This entry searches 13 crystals that contain gallium for a minimum direct gap of 0.577 eV, allowing a deviation of 0.100 eV. Each candidate is calculated separately with LDA in Quantum ESPRESSO 7.5.

Previous calculations have established the volume per atom of all candidates. The values are collected in the table that follows.

```
candidate    structure  volume per atom (Å³)
Ga3AlAs4            Cm                22.131
GaAlP2             R3m                20.013
Ga3P2N           I-4m2                16.387
GaP           wurtzite                19.573
Ga3AlAs4           R3m                22.147
GaBPN            P-6m2                15.113
AlGa2P3           P3m1                19.730
GaAl3N4           P3m1                10.465
GaInAsP           P3m1                23.346
Al2Ga3As2P3        R3m                20.706
GaAlSb2            R3m                28.052
GaBiO3             R3c                11.582
GaInP2          Pmn2_1                22.000
```

Earlier results for crystals that contain gallium show that those with a larger volume per atom mostly have a smaller minimum direct gap. This guides the choice of candidates.

The first candidate is GaBiO3, for which the minimum direct gap comes out as 3.237 eV. The value lies above the target. The search therefore turns to GaInAsP, whose volume per atom of 23.346 Å³ is larger, and obtains 0.270 eV. On a linear estimate from the two most recent results, the target corresponds to a volume per atom near 22.129 Å³. The closest remaining candidate is Ga3AlAs4 (Cm), at 22.131 Å³. Its result is 0.632 eV. Since this result is within the tolerance, the crystal in question is the one looked for.